To find which of 9 crystals of three elements has an elastic constant C11 of 437.98 GPa within 10.00 GPa, candidates are calculated singly with MACE-MPA-0 in MACE 0.3.16. The table lists the mean nearest-neighbour distance of each candidate from earlier calculations.

| candidate | structure | mean nearest-neighbour distance (Å) |
|---|---|---|
| Co3NiRu3 | R3m | 2.54 |
| VReB4 | P-6m2 | 1.91 |
| AlCu5Hg2 | I4/mmm | 2.60 |
| CoPdSn4 | P4/mmm | 2.73 |
| ZnCd4O5 | I4/m | 2.25 |
| FeAuIr6 | P4/mmm | 2.69 |
| YScSb | P4/nmm | 3.09 |
| FeNi2Pt | Heusler | 2.54 |
| Th2Au3Pd | P-6m2 | 2.92 |

For crystals of three elements, earlier results link the mean nearest-neighbour distance to the elastic constant C11: where the mean nearest-neighbour distance is larger, the elastic constant C11 is mostly lower. The choice of candidates follows this.

A first calculation for YScSb yields 108.48 GPa.

Since the value is below the target, ZnCd4O5 is chosen for its smaller mean nearest-neighbour distance of 2.25 Å. Its result is 188.83 GPa.

With the value too low, the next candidate is VReB4, with a smaller mean nearest-neighbour distance (1.91 Å). It yields 432.27 GPa.

This is the crystal sought. The search took three runs.